### Crystals that contain silver: screening by density

The aim is to identify, among 11 crystals that contain silver, a crystal with a density within 0.1 g/cm³ of 6.8 g/cm³. The density is obtained with PBE in VASP for a single candidate at a time.

Known in advance for all candidates is the mean atomic mass, as listed here:

```
candidate,mean atomic mass (u)
Ga2CoAg (Amm2),77
Cd6AgAu (R-3m),122
Co2NiAg (I4/mmm),71
In2CuAg4Pd (Pmm2),104
Co3Ag3Sn2 (Pmm2),92
LaAgAu (P-6m2),148
AlCoAg (P3m1),65
AlGa3Ag4O8 (P-3m1),50
Al2Cu3Ag3 (Pm),71
Mg2AgPd (P4/mmm),66
La2Al4Cu3Ag3 (Amm2),75
```

The choice follows a trend seen in earlier results for crystals that contain silver, in which a higher mean atomic mass mostly goes with a higher density.

1. For In2CuAg4Pd, the first candidate, the calculation yields 9.7 g/cm³.
2. Since the value is too high, AlGa3Ag4O8 is calculated next, its mean atomic mass (50 u) being lower. The result is 6.8 g/cm³.

Its value lies within the tolerance, and this crystal is accordingly the one that was sought. The search required two runs.